**Biaxial strain in the (0001) plane and the mean nearest-neighbour distance of WS2 (P6_3/mmc)**

We seek the biaxial strain in the (0001) plane that brings the mean nearest-neighbour distance of WS2 (P6_3/mmc) to 2.4240 Å, within 0.0010 Å, using PBE+D3(BJ) calculations in VASP 6.6.1. Runs can be made only at 0, +1.2, +2.4 and +3.6 %.

Starting at 0 %: 2.4074 Å. The value is too low. Given that stretching a crystal usually moves its atoms apart, the appropriate next setting is +2.4 %. The run with +2.4 % gives 2.4236 Å. This is close enough to the target, and the search ends here after two runs.